Searching crystals that contain aluminium for a wanted band gap

We look among 9 crystals that contain aluminium for one with a band gap of 1.630 eV, within 0.100 eV. Each candidate is calculated separately with PBEsol in ABINIT 10.8.3. Keep in mind that the geometries come from a PBE relaxation carried out beforehand. The mean atomic mass is already known for every candidate and is listed below.

| candidate | structure | mean atomic mass (u) |
|---|---|---|
| AlP | zinc blende | 29 |
| AlMo | Cmmm | 61 |
| Al3InN4 | P3m1 | 31 |
| Nb2AlC | P6_3/mmc | 56 |
| AlGaIn2N4 | Pm | 48 |
| Sc2AlN3 | I4/mmm | 26 |
| Al2Ga3BN6 | P3m1 | 30 |
| ScAl3N4 | Cm | 23 |
| Ta5Al2C3 | R-3m | 99 |

Previous results for crystals that contain aluminium indicate that the band gap is mostly smaller when the mean atomic mass is higher. That helps us choose among the candidates. The first calculation, for Al2Ga3BN6, gives 2.628 eV. The value exceeds the target. Next is Nb2AlC, with a higher mean atomic mass, namely 56 u. The calculation gives 0.000 eV. Fitting a straight line to the last two results points to a mean atomic mass of about 40 u. The nearest candidate left is AlGaIn2N4 with 48 u, and we find 0.722 eV. From the last two results, a linear estimate gives a mean atomic mass of about 38 u. Among the crystals not yet calculated, Al3InN4 is closest with 31 u. Its result is 1.328 eV. At this point the search has to stop. We were aiming for 1.630 eV, and the rule we followed, together with what the calculations gave, narrows the mean atomic mass to between 30 u and 31 u. No untried candidate sits in that interval. Of all four runs, the one for Al3InN4 came nearest, at 1.328 eV.